Which of 14 films that contain tellurium has an electron affinity of 3.69 eV, within 0.05 eV? We calculate the electron affinity one candidate at a time with HSE06@PBE in GPAW. Structural relaxation was done in a separate step with LDA, ahead of these calculations.

For each candidate, the band gap is known from earlier calculations and appears below.

```
candidate	crystal structure	film	band gap (eV)
Ge5Te4S(010)	Cm	4.1 Å	0.848
ZnHg2Te2S(010)	–	13 Å, S at the surface	0.918
Cs2TeCl6(111)	Fm-3m	5.8 Å	3.379
YBiTeO2(100)	I4mm	7.8 Å	1.955
Zn2CdHg2Te5(010)	Cm	4.4 Å	2.553
Pb3TeSeS(11-20)	P3m1	4.3 Å	1.981
ZnTe(11-20)	wurtzite	6.4 Å	2.650
Pb2TeSe(11-20)	R-3m	8.8 Å	1.296
CdTe(110)	zinc blende	11.3 Å	2.095
ZnHg2Te2Se(010)	–	13 Å, Se at the surface	1.129
GeSnTe2(010)	Cm	6.4 Å	0.564
SnPbTe2(11-20)	R-3m	8.9 Å	0.924
AlAgTe2(110)	I-42d	13.2 Å	2.113
Zn2TeSe(11-20)	P3m1	6.1 Å	2.932
```

For films that contain tellurium, earlier results suggest a simple guide: a larger band gap usually comes with a smaller electron affinity.

1. First up is ZnHg2Te2S(010). Its electron affinity is 4.49 eV.
2. That is too high, so the next candidate should have a larger band gap: AlAgTe2(110), with 2.113 eV. It gives 3.69 eV.

This is close enough, so the search ends with this crystal after two runs.